Which of 11 crystals of space group I4/mmm that contain carbon has a density of 6.902 g/cm³, within 0.300 g/cm³? Candidates are calculated one at a time, using PET-OMAD-S in UPET. Each candidate's mean atomic mass is listed below. No calculation is needed for it.

| candidate | mean atomic mass (u) |
|---|---|
| Hf2TaC3 | 95.7 |
| Ti3CN2 | 30.6 |
| HfTi2C3 | 51.7 |
| LaC2 | 54.3 |
| Ta3W2C5 | 97.1 |
| HfTi2CN2 | 52.4 |
| Ta2NbC3 | 81.8 |
| Zr2Hf2CN3 | 74.2 |
| Nb4C3 | 58.2 |
| ScZr2C3 | 43.9 |
| Ta3NbC2N2 | 86.0 |

Earlier results for crystals of space group I4/mmm that contain carbon show a trend. Those with a higher mean atomic mass mostly have a higher density. This guides the choice.

Ti3CN2 is calculated first. It gives 5.371 g/cm³. That is too low. The next candidate has a higher mean atomic mass: HfTi2C3, at 51.7 u. It gives 7.954 g/cm³. A straight line through the last two results puts the target at a mean atomic mass of about 43.1 u. Of the remaining candidates, ScZr2C3 comes nearest, at 43.9 u. It gives 5.774 g/cm³. The search ends without a match. Based on the results so far and the rule that guided the search, the wanted crystal should have a mean atomic mass between 43.9 u and 51.7 u. No untried candidate falls in that range. The closest result was that of HfTi2C3, at 7.954 g/cm³.